Searching crystals that contain phosphorus for a target shear modulus

We search 11 crystals that contain phosphorus for one with a shear modulus of 23.18 GPa within 1.00 GPa, calculating the shear modulus with MACE-MPA-0+D3(BJ) in MACE for one candidate at a time. For each candidate, the mean nearest-neighbour distance is known from earlier calculations and appears in the table below.

| candidate | mean nearest-neighbour distance (Å) |
|---|---|
| Al3AsP2 (Cc) | 2.37 |
| Al3AsP2 (I-4m2) | 2.38 |
| Al5InAs3P3 (P1) | 2.39 |
| Al4GaSb4P (R3m) | 2.56 |
| BaYbPI (R3m) | 3.07 |
| In6SbAs2P3 (Cm) | 2.59 |
| Y2AsPO8 (I-4m2) | 1.75 |
| LaIn2PO6 (P-3m1) | 2.17 |
| B6PN5 (P-6m2) | 1.53 |
| Al2Ga3As4P (R3m) | 2.43 |
| Al4As2PN (I-4) | 2.12 |

The choice follows a trend from earlier results for crystals that contain phosphorus: those with a larger mean nearest-neighbour distance mostly show a lower shear modulus.

Starting with Al3AsP2 (I-4m2), we find a shear modulus of 41.27 GPa. Being above the target, this points to a crystal with a larger mean nearest-neighbour distance, and BaYbPI, at 3.07 Å, yields 22.89 GPa. This crystal therefore matches the target of 23.18 GPa, and the search stops after two runs.